Using LDA in GPAW 26.7.0, we look for the biaxial strain in the (0001) plane at which the volume per atom of ZrHfSn2S8 (P3m1) equals 21.22 Å³ to within 0.04 Å³. For this question the available settings are -0.8, 0, +0.8 and +1.6 %. Intermediate values cannot be run.

At +0.8 %, the first calculation gives 21.69 Å³. The result so far is too high, and stretching a crystal usually gives it more volume. On that basis the search continues with −0.8 %, which returns 21.22 Å³. Since this is within the tolerance, we stop here.